**Setting biaxial strain in the (001) plane to reach a chosen band gap in Ga2AsP (P-4m2)**

At which biaxial strain in the (001) plane does the band gap of Ga2AsP (P-4m2) reach 1.063 eV, within 0.020 eV? This is determined here through rSCAN calculations in GPAW. The runs were restricted to 0, +1, +2 and +3 %, and no other settings can be evaluated.

The search begins at 0 %, which gives 1.515 eV. An extreme setting was used for the first run, and the resulting value exceeded the target. The remaining settings all lie on one side of it. Of these, +2 % came next and gave 1.218 eV. A straight line through the last two runs reaches the target at about +3.0 %. The nearest available setting, +3 %, gives 1.058 eV. This lies within the tolerance, and the search ends here.